Question: at which share of Ge replaced by Se does the maximum gap near the Fermi level of GeO2 (rutile) reach 2.85 eV, within 0.04 eV? We answer it with calculations using HSE06 in the unnamed plane-wave code. The available settings are 0, 6.25, 12.5 and 25 %. There are no runs at any other setting.

The first run is at 6.25 % and gives 2.95 eV. That is too high, and one run does not tell us which way to go. So a second run at 25 %: it gives 2.62 eV.

Draw a straight line through the last two points: it hits the target near 11.9 %. We take 12.5 %, the closest setting, and get 2.85 eV. This lies within the tolerance of the target, and the search is done.